The task here is to find the pressure that brings the band gap of SnC (P6_3mc) to 2.28 eV, with a tolerance of 0.03 eV. The answer comes from calculations with HSE06@PBE using GPAW 26.7.0. Before these calculations, the structures had been relaxed with another method, PBEsol. Calculations are available only at the following settings: 0, 4, 8, 12 and 16 GPa.

The search begins at 0 GPa, where the result is 1.69 eV. Since the first run already sat at one end of the range of settings and its value was too low, the remaining candidates all lie on one side of it. Of these, 8 GPa comes next, and it gives 2.05 eV.

If we draw a straight line through the last two results, it meets the target near 13.1 GPa. We run at 12 GPa, the closest setting available, and obtain 2.20 eV. A linear estimate from the last two runs puts the target at about 14.1 GPa. The nearest setting we can use is 16 GPa, and it gives 2.33 eV. Since 12 GPa and 16 GPa are adjacent settings and their results bracket 2.28 eV without either being close enough, no setting satisfies the target. The best we can do is 16 GPa, which gives 2.33 eV. A straight line through the two results crosses the target near 14.5 GPa.